# Searching among crystals that contain oxygen for a target mean nearest-neighbour distance

The task is to find, among 13 crystals that contain oxygen, a crystal whose mean nearest-neighbour distance is 2.123 Å to within 0.020 Å. Candidates are computed one by one with r2SCAN in the unnamed code.

The candidates and their known mean atomic masses are as follows.

| candidate | structure | mean atomic mass (u) |
|---|---|---|
| BaSrZrHfO6 | Pmmm | 59.07 |
| YAl2BiO6 | R32 | 44.78 |
| BSbO4 | I4_1/amd | 32.76 |
| SrNb2PbO6 | P4/mmm | 57.66 |
| Zr2HfO6 | P-3m1 | 50.77 |
| ScGaO3 | Cm | 32.54 |
| BaSrNb6O12 | R3m | 48.72 |
| TiBiO3 | cubic perovskite | 60.97 |
| ZnCuO2 | C2/m | 40.23 |
| ZrHfTi2O8 | I-4 | 41.12 |
| Mg5Zn2O7 | C2/m | 26.02 |
| BaSnP2O8 | C2/m | 37.16 |
| Zr2HfTiO8 | Cmm2 | 44.73 |

We choose with a rule drawn from earlier results for crystals that contain oxygen: a higher mean atomic mass mostly means a larger mean nearest-neighbour distance.

We calculate Zr2HfTiO8 first and obtain 2.023 Å.

Too low. The next candidate, Zr2HfO6, has a higher mean atomic mass (50.77 u) and gives 2.194 Å.

A straight line through the last two results puts the target at a mean atomic mass of about 48.26 u. Of the candidates left, BaSrNb6O12 comes nearest (48.72 u), and it gives 2.124 Å.

Since the result lies within the tolerance, this is the crystal sought and no further candidates need checking.